At which share of Ge replaced by C does the Debye temperature of SiGe (zinc blende) reach 771 K, within 40 K? Calculations with PET-OMat-S in UPET 0.3.1 answer this. Only the values 0, 25, 50, 75 and 100 % can be sampled in the calculations.

The search begins at 100 %, which gives 1143 K. Run one used the outermost setting, and the value came out too high. The remaining settings are all on one side. The search moved to 50 %. This run gave 496 K.

A linear estimate from the last two runs puts the target near 71 %. The closest setting is 75 %. It gives 792 K. This meets the target of 771 K within the tolerance. The search ends.